Calculations with PET-OMAD-S in UPET 0.3.1 were used to find the pressure at which the volume per atom of Si3Ge (R3m) is 20.49 Å³, within 0.02 Å³. There are no runs outside 0, 0.5, 1 and 1.5 GPa, so intermediate settings cannot be checked.

First run, at 1.5 GPa: 20.24 Å³. The last value is too low, and pressure lowers the volume per atom. The next setting is therefore 1 GPa, with a result of 20.36 Å³. From a linear estimate the target lies at about 0.46 GPa, so next is 0.5 GPa, the closest available. It gives 20.48 Å³. That is within the tolerance of the target, so the search stops here after three runs.